## Screening crystals of space group C2 by band gap

Problem: which of 9 crystals of space group C2 has a band gap of 4.0 eV, within 0.1 eV? The band gap is calculated with r2SCAN+D3(BJ) in GPAW 26.7.0, one candidate at a time. The crystal structures had been relaxed with PBEsol beforehand.

The following table lists the mean atomic mass of the candidates, which is known beforehand.

```
candidate    mean atomic mass (u)
BaSrGa4Te8                 108.90
AlGa2In2As5                 77.07
Al4N3F3                     20.69
Si2SnO6                     30.10
AlGa2InP4                   50.64
In4N3F3                     55.83
AlGa3InAs5                  72.56
Ga2In4As5P                  83.69
InTlTe5                    136.74
```

Earlier results for crystals of space group C2 show that those with a higher mean atomic mass mostly have a smaller band gap. This guides the choice of the next candidate.

For AlGa2In2As5, the first candidate, the calculated band gap is 0.8 eV.

The last result is too low, so the next candidate has a lower mean atomic mass: Si2SnO6, with 30.10 u. It gives 4.1 eV.

The result is within the tolerance, so this is the crystal that was looked for.